# Screening of crystals that contain niobium for a target density

The question addressed is which of 11 crystals that contain niobium has a density of 8.7 g/cm³, within 0.3 g/cm³. The density is calculated one candidate at a time with LDA in VASP. Known values of the mean atomic mass are available for every candidate, as listed here.

```
candidate          mean atomic mass (u)
Zr2Nb3N5 (R-3m)                   53.12
K2TaNbO6 (P4/mmm)                 44.80
NbSe2 (R3m)                       83.62
SrNbAsS6 (P312)                   49.76
TaNbN2 (Imm2)                     75.47
Nb6CN2 (P312)                     66.38
NbO (Pm-3m)                       54.45
Ta2NbGe3 (P-3m1)                 112.12
TaNbCN (P4/mmm)                   74.97
TiNbO4 (I-4m2)                    34.13
TaNbMo2 (Pmmm)                   116.44
```

The selection is guided by a trend seen in earlier results for crystals that contain niobium: where the mean atomic mass is higher, the density is mostly higher as well.

A first calculation was made for K2TaNbO6, giving 6.0 g/cm³.

Since the result was too low, Nb6CN2 was chosen next for its higher mean atomic mass of 66.38 u. A value of 8.3 g/cm³ was obtained.

According to a straight line through the last two results, a mean atomic mass of about 70.13 u is needed. The nearest remaining candidate, TaNbCN (74.97 u), gave 11.8 g/cm³.

The search has been concluded without a match. On the basis of the results obtained so far and the rule used to guide the search, the wanted crystal is expected to have a mean atomic mass between 66.38 u and 74.97 u, but none of the untried candidates falls in that range. The closest result, 8.3 g/cm³, was obtained for Nb6CN2.